We search for the pressure that brings the volume per atom of KSn2Cl5 (I4/mcm) to 26.2 Å³, with a tolerance of 0.3 Å³. Each run uses PBE in VASP. Only the settings 0, 1, 2 and 4 GPa are available for runs.

The search begins at 0 GPa, with a result of 29.5 Å³. The value so far is too high. Since pressure lowers the volume per atom, the next run uses 1 GPa. It gives 27.5 Å³. The last two runs define a line that meets the target near 1.7 GPa. Running at 2 GPa, the nearest setting, gives 26.1 Å³. This meets the target of 26.2 Å³ within the tolerance, and the search stops.